Finding the strain along [1-100] under uniaxial stress at which GeSnI2Br2 (R3m) reaches a chosen density

The task is to find the strain along [1-100] under uniaxial stress at which GeSnI2Br2 (R3m) has a density of 4.771 g/cm³, to within 0.005 g/cm³, using calculations with rev-vdW-DF2 in VASP. The set of possible settings is fixed: runs can be made at -2.4, -1.2, 0, +1.2 and +2.4 %, but not at any other value.

A first run at 0 % gives a value of 4.818 g/cm³. Our current result is too high, and we know that stretching a crystal usually lowers its density. This tells us which side of the range to search, and the next run, with +1.2 %, gives 4.794 g/cm³.

A linear estimate from the last two runs puts the target at roughly +2.3 %. The nearest setting available is +2.4 %, which gives 4.771 g/cm³. That is close enough to the target of 4.771 g/cm³, and the search stops after three runs.